## Search among single layers for a target band gap

This section searches 14 single layers for a band gap of 1.64 eV, within 0.20 eV. Each candidate is calculated in turn with LAK in VASP.

The mean nearest-neighbour distance of each candidate is known from earlier calculations. The table lists these values.

```
candidate      mean nearest-neighbour distance (Å)
GeBiSbTe3Se                                  3.025
Sb2Te3                                       3.091
LiBr                                         2.510
MoO3                                         1.760
ZnCl2                                        2.484
GeBiSbTe4                                    3.071
PtSeS                                        2.444
MgCl2                                        2.502
WSe2                                         2.554
SnSe2                                        2.741
GeBiSbTeSe3                                  2.903
MgSn3O4                                      2.098
Ge2SeS3                                      2.441
AlGa2In3Se3S3                                2.507
```

For single layers, earlier results link mean nearest-neighbour distance and band gap. A higher value of one mostly comes with a lower value of the other. The choice of candidates follows this.

The first candidate is LiBr. Its band gap comes out as 6.24 eV. The value is above the target. The next candidate should have a larger mean nearest-neighbour distance. Sb2Te3 has 3.091 Å, and it gives 0.86 eV. A linear estimate gives about 3.007 Å for the mean nearest-neighbour distance. Among the remaining crystals, GeBiSbTe3Se at 3.025 Å is nearest. It gives 1.03 eV. This is below the target. The next crystal is GeBiSbTeSe3, whose mean nearest-neighbour distance of 2.903 Å is smaller. It gives 1.19 eV. The straight line through the last two results points to a mean nearest-neighbour distance of about 2.560 Å. The next candidate is WSe2, at 2.554 Å. Its value is 1.63 eV. The tolerance is met. The search ends after five runs.